The effective electron mass should be 0.311 mₑ, within 0.010 mₑ. Candidates: 9 crystals that contain antimony, calculated in turn with PW91 in FLEUR. Before the calculations, each structure was relaxed using PBEsol.

Each candidate's band gap is already known from earlier calculations, as listed below.

| candidate | structure | band gap (eV) |
|---|---|---|
| AlGa2Sb3 | I-4m2 | 0.344 |
| NaSbTeSe | P2/m | 0.513 |
| Na2Sb2Te3Se | Pm | 0.725 |
| Ba2LaSbO6 | C2/m | 4.057 |
| AlSb | zinc blende | 1.234 |
| Al2InSbP2 | P3m1 | 0.532 |
| InAlSb2 | P3m1 | 0.414 |
| Sr2GaSbO6 | Fm-3m | 1.131 |
| Na2Sb2TeSe3 | Pm | 0.691 |

In earlier results for crystals that contain antimony, band gap and effective electron mass mostly rise together: a larger band gap goes with a larger effective electron mass. The next candidate is chosen on that basis.

Starting with Na2Sb2Te3Se: 0.146 mₑ. Too low. AlSb, whose band gap is 1.234 eV, is larger in band gap and gives 0.312 mₑ. This crystal is the one that was looked for, and the search ends.